# Adjusting pressure to reach a given maximum atomic spin moment in VPtTe4 (P2/m)

For VPtTe4 (P2/m), the pressure giving a maximum atomic spin moment of 1.402 μB, within 0.005 μB, is located through PBEsol calculations in GPAW 26.7.0. Permitted settings for the runs are 0, 2, 4, 6 and 8 GPa. Intermediate values are not available.

Run 1 is at 0 GPa: 1.500 μB. The first run already used a setting at the end of the range, and its value came out too high. That leaves only the settings on one side of it, so the next run uses 2 GPa. It gives 1.476 μB. A straight-line estimate gives about 8.2 GPa. The nearest setting, 8 GPa, yields 1.400 μB. The result lies within the tolerance, and no further runs are needed.